We searched for the biaxial strain in the (100) plane that brought the strain normal to the plane of Al2Cu2SbPCl2 (C2) to 0.883 %, to within 0.200 %, using PET-OMat-S calculations in UPET 0.3.1. Only a fixed set of settings was available for the simulations: -1.6, -0.8, +0.8 and +1.6 %.

The initial run was made at −1.6 % and gave 1.875 %. The value so far was too high. Since a crystal that is stretched in a plane usually gets thinner across it, the next run used −0.8 %, which gave 0.937 %. At −0.8 %, with 0.937 %, the target of 0.883 % was met. The search took two runs.